### Searching crystals of space group I4_1/amd for a target band gap

The search covers 14 crystals of space group I4_1/amd. The goal is a band gap within 0.2 eV of 0.9 eV, computed with r2SCAN in VASP for one candidate after another.

From earlier calculations, the candidates have the following mean nearest-neighbour distances:

| candidate | mean nearest-neighbour distance (Å) |
|---|---|
| YVS4 | 2.247 |
| LiGaO2 | 1.971 |
| ThGeO4 | 1.860 |
| CaMoO4 | 1.868 |
| NbBO4 | 1.571 |
| TaBiO4 | 1.940 |
| ZnCu2O4 | 1.855 |
| CaSi2 | 2.556 |
| ZrO2 | 2.074 |
| TaO2 | 2.008 |
| Si | 2.495 |
| ZrSe2 | 2.666 |
| Al2Ir | 2.584 |
| LuVO4 | 1.800 |

Earlier calculations on crystals of space group I4_1/amd show mean nearest-neighbour distances and band gaps mostly moving in opposite directions: a larger mean nearest-neighbour distance tends to come with a smaller band gap. The search relies on this.

We begin with ThGeO4. Its band gap comes out as 4.6 eV.

The result lies above the target. A crystal with a larger mean nearest-neighbour distance comes next, Si (2.495 Å), and gives 0.0 eV.

A linear estimate from the last two results places the target near a mean nearest-neighbour distance of 2.371 Å. The closest candidate left is YVS4, at 2.247 Å, which yields 0.8 eV.

That matches the target of 0.9 eV, and the search among the crystals stops here.